Consider 14 crystals of space group R-3m that contain palladium. Using EAM in LAMMPS 22 Jul 2025, we calculate the volume per atom candidate by candidate until one reaches 14.3 Å³ within 0.2 Å³.

For each candidate we already know the mean atomic mass, as shown in the following table.

| candidate | mean atomic mass (u) |
|---|---|
| Co4PdPt | 89.54 |
| Co2Ni4Pd | 65.58 |
| AgPd | 107.15 |
| CuPd | 84.98 |
| Pd5Pt3 | 139.67 |
| Co3Pd2 | 77.93 |
| AuPd | 151.69 |
| FePd4 | 96.30 |
| Pd3Pt | 128.59 |
| CoNi6Pd | 64.69 |
| CoNi3Pd4 | 82.59 |
| Ni4PdPt | 89.38 |
| PdPt3 | 172.91 |
| Co4Ag3Pd | 83.22 |

To guide the choice, we use what earlier results for crystals of space group R-3m that contain palladium show, namely that a higher mean atomic mass usually comes with a larger volume per atom.

1. The search opens with CoNi3Pd4, whose volume per atom is 13.2 Å³.
2. Since the result is too low, we choose AgPd, whose mean atomic mass of 107.15 u is higher. The calculation gives 15.7 Å³.
3. A straight line through the last two results puts the target at a mean atomic mass of about 93.40 u. Of the candidates left, FePd4 comes nearest with 96.30 u, and it gives 14.2 Å³.

This is the crystal we were looking for, and it took three runs to find it.